We want to find the biaxial strain in the (11-20) plane at which LiNbO3 (R3c) has an in-plane stress of -6.6 GPa, within 0.6 GPa. The runs are done with PET-MAD-S 1.6 in UPET 0.3.1. Keep in mind that calculations are available only at -2.4, -1.2, +1.2 and +2.4 %, so the answer has to be one of these settings.

At +2.4 %, the first calculation yields 5.1 GPa.

So far the result is too high. Recall that more stretching needs more tensile stress. Following that, we try +1.2 % next and obtain 2.7 GPa.

Fitting a straight line to the last two results suggests -3.5 %. Rounding to the nearest available setting, we run -2.4 % and get -6.2 GPa.

That is close enough to the target of -6.6 GPa, and the search ends after three runs.